Calculations with LDA in VASP serve to find the biaxial strain in the (001) plane at which the Fermi velocity of WClO2 (P4/mmm) equals 6.478 ×10⁵ m/s within 0.006 ×10⁵ m/s. No settings other than -0.8, 0, +0.8 and +1.6 % were accessible to the calculations.

The initial run at 0 % yields 6.439 ×10⁵ m/s. Since the value is too low and one run leaves the direction open, the next run is at -0.8 %, giving 6.389 ×10⁵ m/s. Drawn through the last two runs, a straight line meets the target at about +0.62 %. The next run is at +0.8 %, the nearest setting, and gives 6.476 ×10⁵ m/s. This lies within the tolerance, and the search ends after three runs.